**Finding the biaxial strain in the (001) plane at which HfSiGe2O8 (Pm) reaches the wanted band gap**

Using LDA in VASP, we search for the biaxial strain in the (001) plane at which the band gap of HfSiGe2O8 (Pm) equals 1.784 eV within 0.007 eV. Before these calculations, all structures had been relaxed with PBEsol. The available settings are limited to -1.6, -0.8, 0, +0.8 and +1.6 %.

At 0 %, the first run gives 1.767 eV. This falls short of the target. To learn the direction, we run at +1.6 % and get 1.704 eV. The last two runs, joined by a straight line, point to about -0.43 %. The nearest setting available is -0.8 %, which gives 1.803 eV. The target of 1.784 eV lies between the results for -0.8 % and 0 %, which are neighbouring settings, but neither result is within tolerance. The closest is 0 %, with 1.767 eV. A straight line between the two results reaches the target at about -0.38 %.

Runs to date, in order of execution:

```json
[
  {"strain (%)": 0, "band gap (eV)": 1.767},
  {"strain (%)": 1.6, "band gap (eV)": 1.704},
  {"strain (%)": -0.8, "band gap (eV)": 1.803}
]
```